Among 12 bromine-doped crystals, the aim was a substitution energy of 2.03 eV to within 0.10 eV. Each candidate was calculated in turn with MACE-MPA-0 in MACE. Each candidate's distance to the site's neighbours, taken from earlier calculations, is given in the table.

| candidate | crystal structure | defect | mean distance to neighbours (Å) |
|---|---|---|---|
| PdS | P4_2/m | Br-doped, cell of 32 atoms | 2.522 |
| CdCu2GeS4 | Pmn2_1 | Br-doped, cell of 32 atoms | 2.759 |
| GeO2 | P3_121 | Br-doped, cell of 27 atoms | 2.366 |
| ScS | rock salt | Br-doped, cell of 32 atoms | 2.792 |
| CuBiSeO | P4/nmm | Br-doped, cell of 32 atoms | 3.147 |
| Ca3TeC | Pm-3m | Br-doped, cell of 35 atoms | 3.623 |
| Cu2ZnSnSe4 | I-42m | Br-doped, cell of 32 atoms | 2.750 |
| BaTiO3 | R3m | Br-doped, cell of 35 atoms | 2.528 |
| Sb4Te3S3 | – | Br-doped, sheet, cell of 20 atoms | 3.201 |
| KNaLi2Se2 | P4mm | Br-doped, cell of 24 atoms | 2.758 |
| BeTe | zinc blende | Br-doped, cell of 54 atoms | 2.611 |
| Cd3Hg3Se4S2 | P3m1 | Br-doped, cell of 36 atoms | 3.020 |

Earlier results for bromine-doped crystals showed that those with a larger distance to the site's neighbours mostly had a lower substitution energy, and this guided the choice.

First, Br-doped Ca3TeC was calculated and gave 1.02 eV.

Too low: the next choice was Br-doped Sb4Te3S3, whose distance to the site's neighbours was smaller at 3.201 Å. The result was -0.61 eV.

For Br-doped Sb4Te3S3, the value went the wrong way, which showed that the distance to the site's neighbours was not the only factor. We carried on. To bring the value up, we picked Br-doped BaTiO3, with a smaller distance to the site's neighbours of 2.528 Å, and obtained 4.05 eV.

Following a straight line through the last two points to a distance to the site's neighbours of about 2.820 Å, we chose Br-doped ScS (2.792 Å). The result was 2.03 eV.

This was the crystal being looked for, and the search ended there.